The task is to find the pressure that brings the lattice parameter c of Li2CuCl3 (P-3m1) to 8.49 Å, within 0.03 Å. Each run is a WC calculation in SIESTA. Only the settings 0, 3, 6 and 9 GPa are open to us.

The starting point is 3 GPa. There the value is 8.54 Å. At this point the value is too high. A known fact helps here: pressure usually shortens the lattice parameters. It points the search toward 9 GPa. The value for 9 GPa is 8.31 Å. One result at 3 GPa and one at 9 GPa enclose the target. The next setting, 6 GPa, lies in between. It yields 8.41 Å. The target, 8.49 Å, falls between the results for 3 GPa and 6 GPa. These two settings are neighbours. Neither run comes within the tolerance. 3 GPa is closest, with 8.54 Å. Linear interpolation puts the target at about 4.2 GPa.